# Search among crystals of three elements for a crystal with the wanted volume per atom

This search goes through 10 crystals of three elements one at a time, calculating the volume per atom with PBE in VASP, until one reaches 14.943 Å³ within 0.700 Å³. Below, for each candidate, is its mean atomic mass, which is known beforehand.

```
candidate  structure  mean atomic mass (u)
YSc5N6          P2/m                  33.1
Pr4MgNi        F-43m                 107.8
LiPSe2        P4/mmm                  49.0
ZrGe3O8           Pm                  36.4
MnGa3Ru        P-4c2                  73.0
Zn4Te3S        P-43m                  84.5
YAl2N3            Cm                  30.8
CaLa2Zr        P-3m1                 102.3
Ta5Fe4Sn4       I4/m                 123.3
Na2WO4          Cmcm                  42.0
```

As a guide: in earlier results for crystals of three elements, a higher mean atomic mass usually came with a larger volume per atom.

1. A first run on Zn4Te3S returns a volume per atom of 26.985 Å³.
2. Since that is too high, YAl2N3 is run next for its lower mean atomic mass (30.8 u). It gives 12.841 Å³.
3. Linear estimate from the last two results: a mean atomic mass of about 38.8 u. The closest remaining candidate is ZrGe3O8, at 36.4 u, which gives 15.079 Å³.

That is the one. Three runs in all.